# Which pressure sets the volume per atom of InBSbN (Cm) to a given value

Target: volume per atom of InBSbN (Cm) equal to 17.05 Å³ within 0.03 Å³, varying pressure. Method LDA, code SIESTA. Only 0, 0.5, 1 and 1.5 GPa can be run, and nothing in between.

Starting at 0 GPa gives 17.50 Å³.
Current result: too high. Pressure lowers the volume per atom, so the correction points one way, and 1 GPa is the next run. It gives 17.06 Å³.
The target was 17.05 Å³, and this result is within the tolerance, which ends the search.